Among 15 crystals that contain magnesium, we search for one with a band gap of 4.7 eV within 0.1 eV, calculating each candidate separately with PBE+D3 in GPAW. Earlier calculations give the following values of formation energy for the candidates.

\begin{tabular}{lr}
\hline
candidate & formation energy (eV/atom) \\
\hline
MgO (rock salt) & -2.79 \\
MgZnBiI (P3m1) & -0.21 \\
MgZnAsI (P3m1) & -0.47 \\
MgCd2Te3 (P3m1) & -0.57 \\
MgSnN2 (R3m) & -0.31 \\
MgAlHC (P4/mmm) & 0.06 \\
MgGa3InCdO8 (R3m) & -1.90 \\
MgZnPI (P3m1) & -0.51 \\
Mg2Ga3InO8 (R-3m) & -2.14 \\
MgSiN2 (R3m) & -0.88 \\
MgZnSbI (P3m1) & -0.31 \\
MgGeN2 (R3m) & -0.44 \\
Mg3ZnO4 (P4/mmm) & -2.42 \\
Mg3ZnSe4 (P4/mmm) & -1.09 \\
Mg3ZnS4 (P4/mmm) & -1.32 \\
\hline
\end{tabular}

The choice was guided by earlier results for crystals that contain magnesium, among which those with a higher formation energy mostly have a smaller band gap. Starting with MgZnBiI, the calculated band gap is 0.0 eV. Since the value is too low, the next candidate is MgO, with a lower formation energy of -2.79 eV/atom. Its result is 4.7 eV. This is within the tolerance, and the search ended after two runs with this crystal.